The question here is at which biaxial strain in the (0001) plane the mean nearest-neighbour distance of FeCo (WC type) reaches 2.473 Å, within 0.002 Å. Calculations with PBE in VASP 6.6.1 answer it. One thing to be aware of is that the setting cannot be varied freely. Runs are possible at -1.5, -1, -0.5 and 0 % and at no other values.

I started at −0.5 %, which gives 2.487 Å. The current result is too high, and stretching a crystal usually moves its atoms apart. Putting those two together, the next setting to try was −1 %. It gave 2.474 Å. This result is within the tolerance, which ends the search.